At what strain along [1-100] under uniaxial stress is the maximum atomic spin moment of Mn2SeS (P-6m2) equal to 3.54 μB, within 0.01 μB? We settle this with PBEsol calculations in VASP 6.6.1. Keep in mind that the runs are limited to -2, -1, 0, +1 and +2 %.

Our first calculation is at 0 %, and it gives 3.63 μB. That is too high, and one run cannot tell us which way to go, so we try +2 % next. It gives 3.70 μB. A linear estimate from the last two points puts the target near -2.6 %, so we run at -2 %, the closest setting, and get 3.54 μB. This lands close enough to 3.54 μB, and we stop.